# The biaxial strain in the (001) plane at which MnZnAl4Te8 (C2) reaches a target strain normal to the plane

The question is which biaxial strain in the (001) plane gives MnZnAl4Te8 (C2) a strain normal to the plane of 0.4 %, within 0.1 %. It is answered by calculations with PBEsol, carried out in the unnamed plane-wave code. Calculations are available only at the following settings: -1, -0.5, +0.5 and +1 %.

Starting at +0.5 %, the result is −0.4 %. It is known that a crystal that is stretched in a plane usually gets thinner across it. With the current value too low, the next run therefore uses −0.5 % and returns 0.4 %. This is within the tolerance, and the search ends after two runs.